I searched for the thickness of a film with (100) faces that gave GeO2 (rutile) an electron affinity of 5.94 eV within 0.01 eV, calculating each setting with HSE06@PBE in GPAW 26.7.0. The structures were not relaxed in these runs, as that had already been done with PBEsol. The set of settings open to calculation was 4.4, 6.6, 8.9 and 11.1 Å, and nothing else.

Starting at 4.4 Å, I got 5.65 eV. The result from the first run, made at an end setting, was too low. Because no setting existed past that end, the search could only continue in one direction, and 8.9 Å gave 5.88 eV. The step was in the right direction but too small. Going further to 11.1 Å gave 5.95 eV. With that run inside the tolerance, the search was complete after three runs.